### Finding the strain along [001] under uniaxial stress that gives ZrN (rock salt) a chosen Fermi velocity

Here the task is to find the strain along [001] under uniaxial stress that brings the Fermi velocity of ZrN (rock salt) to 10.26 ×10⁵ m/s, with a tolerance of 0.01 ×10⁵ m/s. The runs are done with LDA in Elk 10.4.9. These values rest on structures that had already been relaxed, using PBEsol rather than the present method. Keep in mind that the only settings I am able to compute are -0.75, 0, +0.75 and +1.5 %.

My first calculation is at 0 %. It gives 10.36 ×10⁵ m/s.

Too high, then. I do not yet know which way to move, so I try +0.75 %, which gives 10.26 ×10⁵ m/s. This is close enough to the target of 10.26 ×10⁵ m/s, and the search ends after two runs.